The task is to find, among 8 single layers, one whose ionisation energy is 5.54 eV within 0.01 eV. Candidates are calculated one by one with PBE, using CP2K 2026.2. The structures used here are those obtained from a preceding relaxation with r2SCAN. For every candidate the band gap is already known from earlier calculations. The table below collects these values.

| candidate | band gap (eV) |
|---|---|
| Ga3TeSe2 | 1.64 |
| GaTe | 1.52 |
| PbBi2Te4 | 0.97 |
| Pb3BiSb5Te12 | 0.80 |
| Pb3Bi5SbTe12 | 0.94 |
| Pb3Bi2Sb4Te12 | 0.81 |
| GaSe | 1.90 |
| PbSb2Te4 | 0.75 |

Previous results for single layers indicate that a larger band gap mostly comes with a higher ionisation energy. Candidates are chosen with this in mind.

For Pb3Bi5SbTe12, the first candidate, the calculation gives 5.36 eV. With the last value too low, GaTe is taken next, as its band gap (1.52 eV) is larger. The calculation yields 4.98 eV. With GaTe, the result departs from the target rather than approaching it. This shows that the band gap is not all that matters, and the search continues. With the last value too low, GaSe is taken next, as its band gap (1.90 eV) is larger. The calculation yields 5.54 eV. Since this falls within the tolerance, the search is complete and this crystal is the answer.